**Matching a target maximum zone-centre phonon frequency without LO shift within crystals that contain silver**

Which of 12 crystals that contain silver reaches a maximum zone-centre phonon frequency without LO shift of 576.62 cm⁻¹? A deviation of up to 7.00 cm⁻¹ is accepted. The candidates are calculated one after the other, using PET-OMat-S in UPET 0.3.1. Known mean atomic masses of the candidates:

\begin{tabular}{lrr}
\hline
candidate & structure & mean atomic mass (u) \\
\hline
Li3AgSe2 & Cmme & 47.8 \\
Ag3Bi2PS6 & P-3m1 & 80.4 \\
CoCu2Ag & P3m1 & 73.5 \\
K5AgTe3 & P-62m & 76.2 \\
CuAg3 & I4/mmm & 96.8 \\
In4Ag3Au & P3m1 & 122.5 \\
LiLaAg & P-6m2 & 84.6 \\
In4Ni6AgPd & Pmm2 & 85.5 \\
NiAg3 & P4/mmm & 95.6 \\
Cu2Ag3PdSn2 & Pm & 99.3 \\
Ag2AuPd & P-6m2 & 129.8 \\
Ag2Mo & Immm & 103.9 \\
\hline
\end{tabular}

Among crystals that contain silver, a higher mean atomic mass mostly goes with a lower maximum zone-centre phonon frequency without LO shift. Earlier results show this. The search uses it as a guide.

Cu2Ag3PdSn2 is calculated first. It gives 172.62 cm⁻¹.

The result falls short. The search moves to a lower mean atomic mass. The candidate is CoCu2Ag, at 73.5 u. The result is 243.64 cm⁻¹.

The last result is too low. A crystal with a lower mean atomic mass is next. This is Li3AgSe2, with a mean atomic mass of 47.8 u. It gives 573.48 cm⁻¹.

This is the crystal looked for. The search concludes.